Using PBE0@PBE in GPAW 26.7.0, we look for the thickness of a film with (010) faces that brings the ionisation energy of Zn2SeS (Cm) to 7.095 eV, allowing a tolerance of 0.020 eV. The structures used here had previously been relaxed with PBEsol. No settings other than 3.9, 5.8, 7.8 and 9.7 Å were considered in the runs.

The search opens with a run at 7.8 Å, which gives 7.058 eV. Being below the target, this result calls for a second run to fix the direction. At 5.8 Å, the value is 7.105 eV. That result is close enough to the target, so no further runs are needed. In total the search took two runs.